The task is to find the share of Ga replaced by In at which AlGa3O6 (R3) has a formation energy of −1.88 eV/atom, allowing a deviation of 0.01 eV/atom. To do so, we perform calculations with PBE in VASP. The available settings are limited to 0, 33.3, 66.7 and 100 %, and the answer must be sought among these.

The first run, at 33.3 %, gives −2.02 eV/atom. This is too low. Since a single run does not tell us in which direction to go, we make a second run at 0 %, which gives −2.11 eV/atom. The last two runs define a straight line, which crosses the target at approximately 85 %. At the nearest available setting, 100 %, we obtain −1.88 eV/atom. Since this value is close enough to the target of −1.88 eV/atom, the search is complete. It took three runs.